# Finding the biaxial strain in the (100) plane at which SnPbTeSe (P2_1/m) reaches a target density

The question is at which biaxial strain in the (100) plane the density of SnPbTeSe (P2_1/m) reaches 7.20 g/cm³, within 0.02 g/cm³. We answer it with PBEsol calculations in VASP. The available runs are at -2.4, -1.2, 0, +1.2 and +2.4 % only.

Run one, at 0 %: 7.45 g/cm³.

So far the result is too high. The physics helps here: stretching a crystal usually lowers its density. Following that, we run +2.4 % and obtain 7.21 g/cm³. That is within the tolerance, so the search stops here.